It was to be found which of 11 crystals that contain tin reaches an effective electron mass of 0.18 mₑ, within 0.01 mₑ. For this, the candidates were calculated one at a time with PBE+U, using SIESTA 5.4.2. All structures used here had first been relaxed with PBEsol.

The band gap of each candidate is known from earlier calculations and is listed below.

```
candidate           band gap (eV)
TiSiSn2O8 (P3m1)             2.90
Mg4ZrSnO8 (F-43m)            2.69
Ba3Al2SnO8 (Cm)              1.96
Mg4TiSnO8 (F-43m)            3.05
BaSn2PbO6 (I4mm)             0.85
Sr2HfSnO6 (P4/m)             3.43
Ba2ZrSnO6 (P4/mmm)           3.18
ZrTiSn2O6 (P4/mmm)           1.60
HfGeSn2O8 (Pm)               1.54
BaSn2PbO6 (P4/mmm)           0.97
GeSnO4 (P-42_1m)             0.75
```

Among crystals that contain tin, earlier results indicate that the effective electron mass is mostly larger where the band gap is larger. This served as a guide in the search. The first candidate taken was HfGeSn2O8, and its effective electron mass came out as 0.32 mₑ. Too high a result was obtained, and the next candidate, GeSnO4, was picked for its smaller band gap of 0.75 eV. Its result is 0.18 mₑ. The tolerance is met, so this is the crystal that was being looked for.